Using SevenNet-l3i5 in SevenNet, I calculated the defect formation energy for one candidate at a time, to find which of 12 tungsten vacancies reaches 2.948 eV within 0.200 eV. Earlier calculations provide the maximum shift of a host atom for all of the candidates, which I list here.

| candidate | crystal structure | defect | max. shift of a host atom (Å) |
|---|---|---|---|
| WSi2 | I4/mmm | W vacancy, cell of 26 atoms | 0.1 |
| Zr2W2C3 | R3m | W vacancy (site 1 of 2), cell of 27 atoms | 0.1 |
| VWN2 | P6_3/mmc | W vacancy, cell of 31 atoms | 0.3 |
| Ti4Al2WC3 | R3m | W vacancy, cell of 39 atoms | 0.1 |
| NbWCN | Pmm2 | W vacancy, cell of 31 atoms | 0.2 |
| WS2 | – | W vacancy, sheet, cell of 35 atoms | 0.0 |
| W2B | I4/mcm | W vacancy, cell of 23 atoms | 0.1 |
| W2MoSi6 | Fmmm | W vacancy, cell of 26 atoms | 0.1 |
| AlW2N | P6_3/mmc | W vacancy, cell of 31 atoms | 0.2 |
| CrW2MoN4 | Cm | W vacancy (site 2 of 2), cell of 23 atoms | 0.7 |
| HfWN2 | P-6 | W vacancy (site 3 of 3), cell of 35 atoms | 0.1 |
| TaWCN | Pmm2 | W vacancy, cell of 31 atoms | 0.2 |

To choose the next candidate, I relied on earlier results for tungsten vacancies: those with a larger maximum shift of a host atom mostly show a lower defect formation energy.

For the W vacancy in TaWCN, the first candidate, the result was 2.033 eV.

Since this falls short of the target, I turned to a crystal with a smaller maximum shift of a host atom, namely the W vacancy in WSi2 (0.1 Å), and obtained 2.858 eV.

That result identifies the crystal I was looking for, and no further candidates were examined.